We search for the pressure that brings the lattice parameter a of Ta2Nb3N5 (C2/m) to 10.2606 Å ± 0.0040 Å, using AM05 in SIESTA. No settings other than 0, 2, 4 and 8 GPa can be run.

Starting from 0 GPa gives 10.2985 Å. The search moves to 4 GPa, because the value is too high and pressure usually shortens the lattice parameters. The result there is 10.2580 Å.

That matches the target of 10.2606 Å within the tolerance, and the search stops here. The interpolated setting for exactly 10.2606 Å is about 3.74 GPa.